Screening of crystals that contain palladium for a chosen maximum zone-centre phonon frequency without LO shift

Target: a maximum zone-centre phonon frequency without LO shift of 539 cm⁻¹, within 8 cm⁻¹. Candidates: 11 crystals that contain palladium. Each is calculated in turn with SevenNet-0 in SevenNet. For each candidate, the bulk modulus was calculated earlier. The table below collects these values.

```json
[
  {"candidate": "Co2CuPd", "structure": "P4mm", "bulk modulus (GPa)": 147},
  {"candidate": "MgPd", "structure": "CsCl type", "bulk modulus (GPa)": 93},
  {"candidate": "Nb3CoPd2Ge3", "structure": "Amm2", "bulk modulus (GPa)": 154},
  {"candidate": "Ni3PdSiGe3", "structure": "Pm", "bulk modulus (GPa)": 139},
  {"candidate": "Fe2Ni5Pd", "structure": "Pmmm", "bulk modulus (GPa)": 165},
  {"candidate": "Pd4B3", "structure": "C2/c", "bulk modulus (GPa)": 173},
  {"candidate": "NaPd4Sb2", "structure": "R-3m", "bulk modulus (GPa)": 62},
  {"candidate": "PdPtTe2", "structure": "P-3m1", "bulk modulus (GPa)": 103},
  {"candidate": "NiAuPd4Sn2", "structure": "Pmmm", "bulk modulus (GPa)": 140},
  {"candidate": "PdPt2RuGe4", "structure": "Pm", "bulk modulus (GPa)": 124},
  {"candidate": "InAuPdSn", "structure": "P3m1", "bulk modulus (GPa)": 79}
]
```

Earlier results for crystals that contain palladium show a trend. Those with a higher bulk modulus mostly have a higher maximum zone-centre phonon frequency without LO shift. This guides the choice of candidates.

Run 1: NaPd4Sb2. Result: 171 cm⁻¹.

The last result is too low. A crystal with a higher bulk modulus is next. This is Pd4B3, with a bulk modulus of 173 GPa. It gives 537 cm⁻¹.

This is the crystal looked for. The search concludes.